### Target elastic constant C13 within crystals that contain thorium

Sought among 10 crystals that contain thorium: an elastic constant C13 of 118.02 GPa, within 3.00 GPa. Candidates are calculated one at a time with r2SCAN in the unnamed code.

Earlier calculations give the volume per atom of each candidate:

| candidate | volume per atom (Å³) |
|---|---|
| ThPb2 (P4/nmm) | 31.2 |
| ThSbTe (P4/nmm) | 30.3 |
| ThAl4C4 (I4/m) | 12.5 |
| ThOs2Ge2 (I4/mmm) | 18.4 |
| ThAl8Pd4 (I4/mmm) | 16.4 |
| Th2InH4 (I4/mcm) | 14.2 |
| ThSb2 (P4/nmm) | 29.8 |
| ThAl8Ni4 (I4/mmm) | 14.6 |
| ThPd2Ge2 (I4/mmm) | 18.9 |
| ThAg2 (P6/mmm) | 22.9 |

Among crystals that contain thorium, those with a larger volume per atom have mostly had a lower elastic constant C13 in earlier results, which guides the search.

Starting with ThOs2Ge2: elastic constant C13 123.39 GPa. The value is above the target, so the next candidate has a larger volume per atom. This is ThPd2Ge2 (18.9 Å³), which gives 119.95 GPa. Close enough to 118.02 GPa, so this is the crystal sought.